This memo records a search for the pressure at which SrZrNi4P4 (C2/m) has a mean nearest-neighbour distance of 2.3354 Å, within 0.0010 Å, using PBEsol in the unnamed plane-wave code. The set of permitted settings is 0, 3, 6 and 9 GPa. Runs outside this set are not possible.

At 6 GPa, the first result is 2.3254 Å. Pressure usually brings the atoms closer together. With the value too low, this points to 0 GPa as the next setting. Result: 2.3460 Å.

By a linear estimate, the target lies at about 3.1 GPa. Running at the nearest available setting, 3 GPa, gives 2.3354 Å. This is within tolerance of the target, and the search ends.